Selecting one of the crystals of three elements by its maximum zone-centre phonon frequency without LO shift

To find which of 13 crystals of three elements has a maximum zone-centre phonon frequency without LO shift of 576 cm⁻¹ within 20 cm⁻¹, I calculated the candidates one by one with PET-OMAD-S+D3(BJ) in UPET.

Earlier calculations provide the mean nearest-neighbour distance for each candidate, as listed in the following table.

| candidate | structure | mean nearest-neighbour distance (Å) |
|---|---|---|
| Ag2CO3 | P2_1/m | 1.588 |
| Mg3Te2S | P3m1 | 2.581 |
| ZnGeN2 | R3m | 1.863 |
| ZnGeSb2 | I-42d | 2.588 |
| Ga4InSb5 | I-4m2 | 2.635 |
| Bi4Te3S3 | C2/m | 2.832 |
| SrZrO3 | cubic perovskite | 2.222 |
| Mo4Te5S3 | Pm | 2.511 |
| WMo2Si6 | C222 | 2.526 |
| NaLi2Bi | Heusler | 2.910 |
| Zn3Hg2Te5 | I-4m2 | 2.658 |
| Al2GaSb3 | P3m1 | 2.624 |
| GaInSb2 | P-4m2 | 2.671 |

I picked the next candidate using a trend seen in earlier results for crystals of three elements, where those with a larger mean nearest-neighbour distance mostly have a lower maximum zone-centre phonon frequency without LO shift. For the first candidate, WMo2Si6, the calculation gives 430 cm⁻¹. The value is below the target. Moving to a smaller mean nearest-neighbour distance, I calculated Mo4Te5S3, whose mean nearest-neighbour distance is 2.511 Å, and found 402 cm⁻¹. Contrary to expectation, Mo4Te5S3 ends up further from the target, a reminder that the mean nearest-neighbour distance is not all that counts. I continued from this point. Since the result falls short of the target, the next candidate has a smaller mean nearest-neighbour distance. I took SrZrO3 (2.222 Å) and obtained 581 cm⁻¹. The search therefore ends here, with this crystal as the one sought.